**BaLa2HfO6 (P2_1/c): choosing the thickness of a film with (001) faces to reach a given mean nearest-neighbour distance**

This section determines the thickness of a film with (001) faces at which BaLa2HfO6 (P2_1/c) has a mean nearest-neighbour distance of 2.1872 Å, to within 0.0010 Å, using SevenNet-l3i5+D3(BJ) calculations in SevenNet. Only a fixed set of settings could be run, namely 4.4, 8.7, 13.1 and 17.4 Å.

A first run at 8.7 Å resulted in 2.1794 Å.

As the result was below the target and its direction of change was not yet known, I tried 17.4 Å next and obtained 2.1909 Å.

The results at 8.7 Å and 17.4 Å enclose the target. A run at 13.1 Å, between them, gave 2.1876 Å.

This is within the tolerance, so the search ended there after three runs.